This search looked for a crystal among 14 crystals that contain potassium whose minimum direct gap came to 2.797 eV within 0.100 eV, calculating each candidate in turn with HSE06@PBE in GPAW. The crystal structures had been relaxed beforehand with PBE+D3(BJ).

The mean atomic mass was already known for every candidate, as listed below.

```
candidate,mean atomic mass (u)
K2CaH2I2 (P4/mmm),53.44
KYTaBiO6 (P4mm),61.39
KYTaInO6 (P4mm),51.98
K4PbSeC (R3m),64.94
RbKBr2O8 (R3m),34.36
K2AuF5 (Cmcm),46.27
K4PbTeC (R3m),71.89
K4PbCS (R3m),58.24
K5PH2 (P4/mmm),28.56
KBH8O7 (P-1),10.00
K2Na2Br2O (I4/mmm),42.85
K3HI2 (P4/mmm),62.02
K2CaH2Cl2 (P4/mmm),27.31
K2CaH2Br2 (P4/mmm),40.01
```

Since earlier results for crystals that contain potassium had mostly paired a higher mean atomic mass with a smaller minimum direct gap, this relation was used to pick the next candidate.

The first candidate was K4PbCS, with a minimum direct gap of 1.783 eV.

A result that low called for a lower mean atomic mass. The next candidate, K2AuF5, with a mean atomic mass of 46.27 u, gave 2.799 eV.

The result matched the target of 2.797 eV within the tolerance, so this crystal was the one sought.